### Search for a target ionisation energy among films with (11-20) faces that contain fluorine

This section identifies which of 10 films with (11-20) faces that contain fluorine has an ionisation energy of 1.99 eV, within 0.20 eV. The ionisation energy is calculated for one candidate at a time with PBEsol in VASP. The table below lists the band gap of each candidate, taken from earlier calculations.

```
candidate        crystal structure                    film  band gap (eV)
YTeF(11-20)                   R-3m                   6.1 Å            1.1
CaHgI2F2(11-20)               R-3m                   5.9 Å            2.2
CsBiBrF5(11-20)                  –  8 Å, Br at the surface            1.9
BaCaF4(11-20)                 R-3m                   6.2 Å            5.4
KBrF6(11-20)                   R-3                   3.8 Å            3.8
CsBiF6(11-20)                    –   8 Å, F at the surface            3.3
BaSrNF(11-20)                  R3m                   3.8 Å            0.6
LiAgF2(11-20)             P6_3/mmc                   7.3 Å            1.7
CaHfO2F2(11-20)                R3m                   5.5 Å            4.6
ZnCdNF(11-20)                 P3m1                   6.8 Å            0.1
```

Earlier results for films with (11-20) faces that contain fluorine show that those with a larger band gap mostly have a higher ionisation energy. This trend guides the choice of candidates.

The search begins with CaHfO2F2(11-20), whose ionisation energy comes out as 7.21 eV. Since the result is too high, BaSrNF(11-20) is chosen next for its smaller band gap (0.6 eV). Its calculation yields 2.01 eV. This crystal thus meets the target of 1.99 eV within the tolerance and ends the search after two runs.